# Which biaxial strain in the (001) plane gives the target band gap for BeO (P4_2/mnm)

I searched for the biaxial strain in the (001) plane that gave BeO (P4_2/mnm) a band gap of 9.665 eV within 0.010 eV, calculating each setting with PBE0@PBE in GPAW. I used structures that had been relaxed beforehand with PBEsol. The calculations could only be run at -1, -0.5, 0, +0.5 and +1 %.

At 0 %, the first result was 9.785 eV. This was too high. With only one result I could not tell which way to move, so the second run was at -1 %, giving 9.890 eV. A linear estimate from the previous two points gave about +1.14 %. I ran the nearest available setting, +1 %, which gave 9.659 eV. That was within the tolerance of the target, so the search stopped there.